For Pt (fcc), the pressure is varied until the lattice parameter a comes to 3.8941 Å within 0.0030 Å. Runs use GPAW 26.7.0 with r2SCAN. Only the settings 0, 3, 6 and 12 GPa are available for runs.

A first run at 0 GPa yields 3.9486 Å.

The current value is too high. Since pressure usually shortens the lattice parameters, the next run uses 3 GPa, which gives 3.9342 Å.

Drawing a straight line through the last two runs puts the target at about 11.4 GPa. The run at 12 GPa, nearest to it, gives 3.8957 Å.

That is close enough to 3.8941 Å, and no further runs are made.